Screening barium-doped crystals by their substitution energy

Suppose we want a crystal with a substitution energy of 11.6 eV, give or take 0.4 eV, among 11 barium-doped crystals. We calculate the substitution energy of the candidates one by one with HSE06, using the unnamed plane-wave code.

Earlier calculations already give the distance to the site's neighbours of each candidate, as listed in the following table.

| candidate | crystal structure | defect | mean distance to neighbours (Å) |
|---|---|---|---|
| ZrO2 | P4_2/nmc | Ba-doped, cell of 48 atoms | 2.57 |
| KNbO3 | Amm2 | Ba-doped, cell of 30 atoms | 2.81 |
| SrGa2Te4 | Cccm | Ba-doped, cell of 28 atoms | 3.58 |
| Na2Ge3P3 | C2/m | Ba-doped, cell of 32 atoms | 3.47 |
| MgO2 | Pa-3 | Ba-doped, cell of 48 atoms | 2.53 |
| Hf3N4 | I-43d | Ba-doped, cell of 28 atoms | 2.66 |
| CaWO4 | I4_1/a | Ba-doped, cell of 24 atoms | 2.66 |
| SrSiO3 | cubic perovskite | Ba-doped, cell of 40 atoms | 2.63 |
| TiN | rock salt | Ba-doped, cell of 54 atoms | 2.40 |
| SrTiO3 | I4/mcm | Ba-doped, cell of 40 atoms | 2.32 |
| CaAl2Ni3 | P6/mmm | Ba-doped, cell of 36 atoms | 3.25 |

Among barium-doped crystals, earlier results show that the substitution energy is mostly lower when the distance to the site's neighbours is larger. This guided which candidate we tried.

First we calculate Ba-doped TiN, which gives 9.1 eV. We need to bring the value up, so the next crystal should have a smaller distance to the site's neighbours. We pick Ba-doped SrTiO3 (2.32 Å) and get 11.7 eV. This crystal is therefore the one we set out to find, with 11.6 eV as the target, and no further candidates needed checking.